Among 10 crystals that contain phosphorus, we look for a transverse speed of sound of 2.239 km/s, within 0.090 km/s, by computing one candidate at a time with PET-MAD-S 1.6+D3(BJ) in UPET 0.3.1. We list the mean nearest-neighbour distance of all candidates, taken from earlier calculations, in the table below.

```
candidate       structure  mean nearest-neighbour distance (Å)
In4SbAsP2            Pmm2                               2.6025
GaIn5P6             P-4m2                               2.5013
GaP           zinc blende                               2.3474
Al2B3As2P3             Cm                               2.0782
Al2BAsP2             P3m1                               2.2155
Al3GaAs3P             R3m                               2.4130
Al5InAs2P4             Cm                               2.3926
Al2In2SbAsP2         Pmm2                               2.4800
Mg3SbP               P3m1                               2.6853
K4AgAuP2             C2/m                               2.8546
```

The choice of candidates follows a trend seen in earlier results for crystals that contain phosphorus. In these, a larger mean nearest-neighbour distance usually comes with a lower transverse speed of sound.

For Al2In2SbAsP2, the first candidate, the calculation gives 2.664 km/s. This is too high, so we turn to a crystal with a larger mean nearest-neighbour distance: In4SbAsP2, with a mean nearest-neighbour distance of 2.6025 Å, gives 2.195 km/s. This crystal fulfils the criterion, which concludes the search.